Target: band gap of 0.83 eV, within 0.10 eV, among 15 crystals of three elements. Method PBE+D3(BJ), program VASP 6.6.1, one candidate per run. The crystal structures had been relaxed beforehand with PBEsol.

Candidates and their mean atomic masses, known in advance:

| candidate | mean atomic mass (u) |
|---|---|
| Li2ZnGe (F-43m) | 38.0 |
| Mg2BrCl3 (P-6m2) | 39.1 |
| GaIn2Bi3 (Imm2) | 154.4 |
| Ga2InN3 (Cmc2_1) | 49.4 |
| Ga4Sb3As (P-43m) | 89.9 |
| Al2GaAs3 (Imm2) | 58.1 |
| K6ICl5 (Cmmm) | 44.9 |
| Na3PS4 (I-43m) | 28.5 |
| Ag4SO (P-43m) | 79.9 |
| In2HgTe4 (I-4) | 134.4 |
| GePb3C2 (Imm2) | 119.7 |
| Na3LiS4 (P-6m2) | 25.5 |
| Al4SnO8 (C2/m) | 27.3 |
| SiGeO4 (P2_1/c) | 27.5 |
| GeSeS (I2_12_12_1) | 61.2 |

Among crystals of three elements, earlier results indicate that a higher mean atomic mass mostly goes with a smaller band gap. The choice of candidates was guided by this.

1. First run, GePb3C2: band gap 0.00 eV.
2. Below target, hence a candidate with a lower mean atomic mass: Ga4Sb3As (mean atomic mass 89.9 u) gives 0.00 eV.
3. To raise the value, Al2GaAs3 is calculated (mean atomic mass 58.1 u, lower): 1.39 eV.
4. By the linear estimate, the mean atomic mass should be about 70.9 u. Nearest among the remaining crystals: Ag4SO, 79.9 u, giving 0.86 eV.

This crystal is the one sought, and the search ends here.